My question here is which of 13 crystals that contain zirconium reaches a density of 3.787 g/cm³, with a tolerance of 0.100 g/cm³. I answered it by calculating candidates one after another with r2SCAN+rVV10 in the unnamed code.

I list here the mean atomic mass of the candidates, a quantity already available for all of them.

| candidate | mean atomic mass (u) |
|---|---|
| PbZrO3 (cubic perovskite) | 69.3 |
| ZrNiF6 (Fm-3m) | 33.0 |
| Ba3Zr2O7 (I4/mmm) | 58.9 |
| ZrV2CN2 (Imm2) | 38.9 |
| ZrVF6 (Fm-3m) | 32.0 |
| ZrHfSe6 (P-1) | 92.9 |
| ZrS2 (CdI2 type) | 51.8 |
| ZrO2 (fluorite) | 41.1 |
| ZrNbF6 (Fm-3m) | 37.3 |
| ZrCoSi2Ge2 (C2) | 58.6 |
| ZrWO5 (Amm2) | 50.7 |
| ZrCoF6 (Fm-3m) | 33.0 |
| Ba2ZrMnO6 (P4/mmm) | 51.7 |

To choose among the candidates, I rely on a trend seen in earlier results for crystals that contain zirconium: where the mean atomic mass is higher, the density is mostly higher as well.

For Ba3Zr2O7, the first candidate, I obtain 6.136 g/cm³.

This is too high, so I turned to a crystal with a lower mean atomic mass: ZrCoF6, whose mean atomic mass is 33.0 u. It gives 3.389 g/cm³.

From the last two results, a linear estimate gives a mean atomic mass of about 36.8 u for the target. The candidate left with the closest mean atomic mass is ZrNbF6 (37.3 u), and it gives 3.469 g/cm³.

A linear estimate from the last two results places the target near a mean atomic mass of 54.4 u. The closest remaining candidate is ZrS2 (51.8 u), which gives 3.765 g/cm³.

The calculation for ZrS2 gives 3.765 g/cm³, which satisfies the target. I needed four runs in all.